Finding the biaxial strain in the (001) plane that gives LiInO2 (I4_1/amd) a chosen band gap

We want the band gap of LiInO2 (I4_1/amd) to come to 3.28 eV, within 0.01 eV, and ask which biaxial strain in the (001) plane achieves this. The answer comes from HSE06@PBE calculations in GPAW 26.7.0. The atomic positions and cell shapes come from an earlier relaxation with PBEsol. The choice is restricted to -3.6, -2.4, -1.2 and 0 %, since these are the only settings at which a run can be made.

Our first calculation is made at 0 %. It gives 3.32 eV.

An extreme setting was used first, and it produced a value above what we want. The search can only go one way from there. The next run, with -1.2 %, gives 3.29 eV. That is close enough to the target of 3.28 eV, so we stop.